**NiB (Cmcm): mean nearest-neighbour distance as controlled by thickness of a film with (001) faces**

The aim is to find the thickness of a film with (001) faces at which NiB (Cmcm) has a mean nearest-neighbour distance of 1.936 Å (tolerance 0.001 Å). Calculations were run with PBE in Quantum ESPRESSO. The available settings are limited to 6, 7.5, 8.9 and 10.4 Å.

The search begins at 6 Å, which yields 1.929 Å. An undershoot at the very first run, which used the outermost setting, leaves a single direction open. Moving one step in that direction, to 7.5 Å, gives 1.934 Å.

The direction was correct but the step too short. A run at 8.9 Å returns 1.937 Å. The result falls within the tolerance, which completes the search.